## In search of the right strain along [001] under uniaxial stress: the volume per atom of HfNb4N5 (I4/mmm)

Calculations with MACE-MPA-0, performed in MACE, are used to locate the strain along [001] under uniaxial stress at which HfNb4N5 (I4/mmm) has a volume per atom of 11.28 Å³, within 0.01 Å³. Calculations are available only at the following settings: -0.75, 0, +0.75 and +1.5 %.

Starting at 0 % gives a value of 11.20 Å³. It is well established that stretching a crystal usually gives it more volume. As the current result was too low, the setting +0.75 % was the sensible next choice, and it returned 11.24 Å³. Drawing a straight line through the last two points places the target near +1.50 %. The run is made at +1.5 %, the nearest possible setting, and returns 11.28 Å³. The result falls within the tolerance, which concludes the search.